The aim is to find the pressure at which the minimum optical phonon frequency of AlIn2SbAs2 (P3m1) reaches 25 cm⁻¹, to within 1 cm⁻¹. Calculations with PBE in CP2K 2026.2 are used for this. The choice of setting is confined to 0, 2, 4 and 6 GPa.

At 0 GPa, the first result is 28 cm⁻¹. Too high at the first, end-of-range setting. That leaves settings on one side only. The next, 2 GPa, gives 24 cm⁻¹. That is close enough to 25 cm⁻¹, and the search finishes here.